**Search over biaxial strain in the (0001) plane for a chosen band gap of Mg2ZnO3 (P-3m1)**

This section looks for the biaxial strain in the (0001) plane that gives Mg2ZnO3 (P-3m1) a band gap of 3.19 eV, within 0.01 eV. All runs use PBEsol in VASP. Calculations are available only at -2.4, -1.6, -0.8 and 0 %.

The starting point is 0 %. There the value is 3.04 eV. The first run used an extreme setting. Its value was too low. Only settings on one side remain. The next run uses -0.8 %. It gives 3.10 eV. The change was in the right direction but too small. So the search moves on to -1.6 %. The value there is 3.15 eV. The last two runs define a straight line. It meets the target at about -2.24 %. The next run is at -2.4 %, the nearest available setting, and gives 3.20 eV. The tolerance is met. The search took four runs in total.